At which pressure does the mean nearest-neighbour distance of SrZrAl2O6 (P4/mmm) come to 1.957 Å, within 0.001 Å? r2SCAN+D3(BJ) calculations in the unnamed plane-wave code were used to find out. Only the settings 0, 2, 4 and 6 GPa were available for runs.

The search started at 4 GPa, which gave 1.963 Å.
The last result was too high. The next setting, 6 GPa, was chosen on the side indicated by the fact that pressure usually brings the atoms closer together. It gave 1.958 Å.
The result met the target of 1.957 Å within the tolerance, so no further runs were made.